The question is which of 11 crystals that contain sodium reaches a volume per atom of 17.3 Å³, give or take 0.5 Å³. Each candidate gets its own vdW-DF calculation in SIESTA. We already have the mean atomic mass for every candidate, listed below.

| candidate | structure | mean atomic mass (u) |
|---|---|---|
| NaBS2 | R3m | 24.48 |
| NaReO4 | I4_1/amd | 45.53 |
| NaAuTe | P6_3/mmc | 115.85 |
| NaScO2 | I4_1/amd | 24.99 |
| Na2Au2TeSe | Amm2 | 107.75 |
| Na3Ag2F5 | Immm | 37.97 |
| RbNaGeF6 | P3m1 | 32.79 |
| NaI3O8 | P-4 | 44.31 |
| Na2LiAg2F5 | Imm2 | 36.37 |
| NaLi2Ag2F5 | Imm2 | 34.76 |
| NaLiI6O16 | P-4 | 43.64 |

Here's a helpful pattern: among crystals that contain sodium, the mean atomic mass and the volume per atom tend to rise together. A higher mean atomic mass mostly means a larger volume per atom.

We begin with NaLiI6O16 and get a volume per atom of 16.5 Å³.

Too low. Next is NaReO4, whose mean atomic mass is higher at 45.53 u, and it gives 17.5 Å³.

So the search stops here: this crystal is the one, found after two runs.